Which of the 13 crystals that contain zirconium has a minimum direct gap of 3.9 eV, to within 0.1 eV? Calculations with r2SCAN in VASP answer this, taking one candidate at a time. The formation energy of each candidate is known from earlier calculations and is listed below.

| candidate | structure | formation energy (eV/atom) |
|---|---|---|
| Zr3HfO8 | I4/mmm | -3.7710 |
| Ba2Zr3SnO9 | P4/mmm | -3.2732 |
| Li2ZrWO6 | R3 | -2.8133 |
| CaZrNi2Sb2 | R3m | -0.8122 |
| Zr3SiO8 | P2/m | -3.4055 |
| ZrMoO5 | I4mm | -2.6257 |
| BaZr2SnO6 | I-42m | -3.1098 |
| ZrHfO4 | P4/mmm | -3.7950 |
| MgZrO3 | P4mm | -3.0744 |
| ZrHfSi2O8 | Immm | -3.1715 |
| ZrTi2O6 | P-3m1 | -3.2925 |
| SrZrO3 | P4mm | -3.5981 |
| ZrPdSn | half-Heusler | -0.8732 |

Rule from earlier results, limited to crystals that contain zirconium: a higher formation energy mostly goes with a smaller minimum direct gap. This rule guides the choice. Run 1: CaZrNi2Sb2, 0.9 eV. Since the value lies below the target, Zr3SiO8 is chosen for its lower formation energy of -3.4055 eV/atom. It yields 3.2 eV. Too low. Next: ZrHfO4, with a lower formation energy (-3.7950 eV/atom). Result: 3.9 eV. With this result the crystal matches the target of 3.9 eV within the tolerance, and the search stops.